Here we look for the biaxial strain in the (0001) plane at which the strain normal to the plane of TaWMo2Se8 (P3m1) equals 0.8 %, within 0.1 %, based on PBE+D3(BJ) calculations in VASP 6.6.1. Runs are available only at the following settings: -2, -1, +1 and +2 %.

The first run, at +1 %, gives -0.4 %. The value so far is too low. Since a crystal that is stretched in a plane usually gets thinner across it, the next setting to try is -2 %, and it gives 0.8 %. That is within the tolerance, so the search ends here.